### Selecting one of the films that contain aluminium by its band gap

In this exercise, the band gap of 9 films that contain aluminium is calculated candidate by candidate with PBE in the unnamed plane-wave code, until one is found at 2.183 eV within 0.100 eV.

The mean nearest-neighbour distance of each candidate is known from earlier calculations and is listed in the following table.

| candidate | crystal structure | film | mean nearest-neighbour distance (Å) |
|---|---|---|---|
| AlBN2(010) | – | 10 Å, Al at the surface | 1.66 |
| Al2Co(001) | I4/mmm | 16.6 Å | 2.50 |
| AlInSbN(11-20) | P3m1 | 5.9 Å | 2.12 |
| NbAlO4(100) | C2/m | 11.7 Å | 1.87 |
| AlInP2(11-20) | R3m | 4.0 Å | 2.37 |
| AlCu(001) | C2/m | 13.0 Å | 2.49 |
| LiAl(110) | Fd-3m | 20.2 Å | 2.73 |
| ScAlO3(11-20) | R3c | 7.7 Å | 1.89 |
| AlGaCu2O4(11-20) | P-3m1 | 7.4 Å | 1.86 |

Earlier results for films that contain aluminium show that those with a larger mean nearest-neighbour distance mostly have a smaller band gap. This guides the choice of the next candidate. The first calculation, for AlInSbN(11-20), yields a band gap of 0.000 eV. Too low a value calls for a smaller mean nearest-neighbour distance. The next candidate is AlBN2(010), at 1.66 Å, and it yields 2.132 eV. This crystal is therefore the one sought, and the search ends here.